Aim: find the pressure at which InN (wurtzite) has a lattice parameter a of 3.566 Å, within 0.002 Å. Calculations with PBE+D3 in SIESTA 5.4.2. The calculations can be done at 0, 1.5, 3 and 4.5 GPa and at no other settings.

First run at 0 GPa: 3.594 Å. So far the value is too high. The next run uses 1.5 GPa, chosen because pressure usually shortens the lattice parameters. It gives 3.579 Å. From a linear estimate through the last two points, the target lies at about 2.8 GPa. The nearest setting available is 3 GPa, which gives 3.566 Å. That meets the target 3.566 Å within tolerance. Search stopped after three runs.